This memo describes a search for the biaxial strain in the (100) plane at which Mn2AlSb (P2_1) has a volume per atom of 15.09 Å³, within 0.03 Å³. Each run is a calculation with PBE in the unnamed code. Only the settings -1.6, -0.8, 0, +0.8 and +1.6 % can be used for the calculations.

The search begins at 0 %. The result is 15.23 Å³.

With the result too high, the choice of the next setting follows from the fact that stretching a crystal usually gives it more volume. Running -0.8 % gives 15.09 Å³.

The value falls within the tolerance of the target, which completes the search in two runs.